**Screening crystals of three elements for a specified effective hole mass**

The aim here is to identify, among 14 crystals of three elements, a crystal whose effective hole mass equals 0.530 mₑ within 0.060 mₑ. Candidates are calculated one after another with PBEsol in GPAW 26.7.0. The minimum direct gap of each candidate is known from earlier calculations and is listed below.

| candidate | structure | minimum direct gap (eV) |
|---|---|---|
| Si3SnC4 | Pmm2 | 1.199 |
| SrSiAs2 | I-42d | 0.806 |
| ZrSnS4 | Imma | 0.340 |
| BaLiBi | P6_3/mmc | 0.557 |
| Ca3SeO2 | P-3m1 | 1.648 |
| Al6SbAs5 | P3m1 | 0.772 |
| VAlO4 | I4_1/a | 1.992 |
| Zn5PbTe6 | P3m1 | 1.124 |
| Si3SnO8 | C2/m | 3.341 |
| KInS2 | R-3m | 2.151 |
| Al4SiO8 | C2/m | 4.545 |
| Ba3GeSe4 | P4/mmm | 1.237 |
| LuAlO3 | Imma | 4.473 |
| RbKS | P4/nmm | 2.180 |

The choice is guided by a trend in earlier results for crystals of three elements: those with a larger minimum direct gap mostly show a larger effective hole mass.

The first calculation, for RbKS, gives an effective hole mass of 1.718 mₑ. The result lies above the target. A candidate with a smaller minimum direct gap is therefore selected, namely Al6SbAs5, at 0.772 eV, and its calculation yields 0.279 mₑ. A straight line through the last two results places the target at a minimum direct gap of about 1.018 eV. Of the remaining candidates, Zn5PbTe6 comes closest, with 1.124 eV, and gives 0.319 mₑ. To raise the result, the search moves to a larger minimum direct gap, selecting Ba3GeSe4 (1.237 eV). The value obtained is 0.514 mₑ. Accordingly, this is the crystal that was looked for, and no further candidates need be examined.